Our task is to find the biaxial strain in the (001) plane at which GaIn3P4 (Amm2) has a density of 4.67 g/cm³, within 0.01 g/cm³. Calculations with PET-MAD-S 1.6, run in UPET, will answer it. The choice is restricted to -1.5, -0.75, 0, +0.75 and +1.5 %, since these are the only settings at which a run can be made.

Starting at -0.75 %, we find 4.63 g/cm³. So far the value is too low. Physics gives a clear hint here: stretching a crystal usually lowers its density. Following that hint, we move to -1.5 % and obtain 4.66 g/cm³. This meets the tolerance, and no further runs are needed.